This section describes a search over 11 crystals of space group Immm that contain tungsten. The target is a volume per atom of 13.62 Å³, with a tolerance of 0.10 Å³, and each volume per atom is computed with PBEsol in VASP, one candidate at a time. Each candidate's mean atomic mass is already available and is shown in the table.

| candidate | mean atomic mass (u) |
|---|---|
| ZrW2C3 | 82.49 |
| WSn3O8 | 55.66 |
| AlW2N3 | 72.78 |
| VWO4 | 49.80 |
| WMoSi2O8 | 38.66 |
| WSi3O8 | 33.01 |
| Ni2W3 | 133.78 |
| Ta3W2C5 | 97.06 |
| Nb2WCN2 | 68.28 |
| WGe3O8 | 44.14 |
| W3SiO8 | 58.97 |

Earlier results for crystals of space group Immm that contain tungsten show that those with a higher mean atomic mass mostly also have a larger volume per atom. We used this to guide the choice of candidates.

We start with WSi3O8, which gives 8.77 Å³. Since the value is too low, the next choice is Ni2W3, with a higher mean atomic mass of 133.78 u. Its result is 13.67 Å³. This crystal therefore meets the requirement, which completes the search after two runs.